### Crystals that contain barium screened by Young's modulus

Task: among 16 crystals that contain barium, find one with a Young's modulus of 49 GPa (tolerance 9 GPa). Method: SevenNet-0, in SevenNet 0.13.0, one candidate per run.

The table lists the formation energy of each candidate as obtained in earlier calculations.

\begin{tabular}{lr}
\hline
candidate & formation energy (eV/atom) \\
\hline
Ba2Sr2BiSb (Imm2) & -0.87 \\
BaCaZr2O6 (Fm-3m) & -3.18 \\
Ba3Na2Sr3 (R3m) & 0.01 \\
BaSr3HF7 (Amm2) & -3.47 \\
BaZrO2F2 (R3m) & -3.35 \\
BaSrNb2O6 (Fm-3m) & -2.80 \\
Ba2GaAuO4 (P4/mmm) & -1.69 \\
Ba2GeTe3 (P-3m1) & -1.20 \\
BaIn2AuGe (I4mm) & -0.50 \\
Ba2CeRuO6 (Fm-3m) & -2.53 \\
Ba2NbAlO6 (Fm-3m) & -2.92 \\
BaNaTi2O6 (P4/mmm) & -2.69 \\
BaSrHfTiO6 (F-43m) & -3.28 \\
BaSrTiNbO6 (Pmmm) & -2.98 \\
Ba2HfTiO6 (P4/mmm) & -3.27 \\
Ba3Ru2O7 (I4/mmm) & -1.94 \\
\hline
\end{tabular}

Trend for crystals that contain barium from earlier results: higher formation energy, mostly lower Young's modulus. The candidates are chosen accordingly.

First, Ba2GaAuO4. Result: 102 GPa.

Too high. Next candidate, higher in formation energy: Ba2Sr2BiSb (-0.87 eV/atom), with 21 GPa.

The linear estimate for the formation energy is about -1.15 eV/atom, and of the remaining candidates Ba2GeTe3 comes nearest, with -1.20 eV/atom. It gives 44 GPa.

The result matches the target 49 GPa, so this is the crystal looked for. The search stops after three runs.